### Which biaxial strain in the (0001) plane gives GaIn2N3 (P-3m1) the wanted elastic constant C13

I looked for the biaxial strain in the (0001) plane that gives GaIn2N3 (P-3m1) an elastic constant C13 of 76 GPa, allowing 1 GPa either way. The calculations use PBEsol in Quantum ESPRESSO. The available runs cover 0, +1, +2 and +3 % and nothing in between.

At 0 % the result is 97 GPa.
My first run used a setting at one end of the available range, and the value came out too high. That left only the settings on one side. I ran +1 % next, and it gave 90 GPa.
By a linear estimate from the last two runs, the target lies near +3.0 %. I run the closest available setting, +3 %, and get 76 GPa.
That is close enough, so no further runs were needed.